Using Elk 10.4.9 with PBEsol, the effective hole mass is calculated for one candidate at a time, to find which of 8 crystals of three elements has a value of 1.47 mₑ, within 0.04 mₑ. A separate method, LDA, was used to relax the crystal structures before these calculations were made. The minimum direct gap of each candidate is already known from earlier calculations and is listed in the table below.

```
candidate  structure  minimum direct gap (eV)
MgZnSe2          R3m                    1.699
CsLiO       P6_3/mmc                    1.907
ScInN2          R-3m                    2.739
Al2SbAs          R3m                    0.492
NaICl2          R-3m                    2.254
NaLiO       P6_3/mmc                    3.425
LiICl2          R-3m                    1.952
NaBrF         I4/mmm                    1.005
```

Earlier results for crystals of three elements show that those with a larger minimum direct gap mostly also have a larger effective hole mass. This was used to guide the choice of candidates.

The first candidate is MgZnSe2, and its effective hole mass comes out as 0.31 mₑ. The value is too low. The next choice is therefore NaLiO, which has a larger minimum direct gap of 3.425 eV, and its result is 1.45 mₑ. The result is within the tolerance, which means this crystal is the answer, found after two runs.